## Finding the share of Se replaced by S that gives MgZn2CdSe4 (Cm) the wanted volume per atom

Calculations with LDA in CP2K were used to determine the share of Se replaced by S for which MgZn2CdSe4 (Cm) reaches a volume per atom of 22.700 Å³, within 0.200 Å³. The available runs are restricted to 0, 25, 50, 75 and 100 %, and intermediate settings were not computed.

A first calculation at 75 % yields 21.735 Å³. That falls short of the target. To learn which way to move, we ran a second calculation at 25 %, with a result of 23.390 Å³. A straight line through the last two runs reaches the target at about 46 %. The nearest available setting is 50 %, which gives 22.578 Å³. That is close enough to the target, 22.700 Å³, and the search stops here after three runs.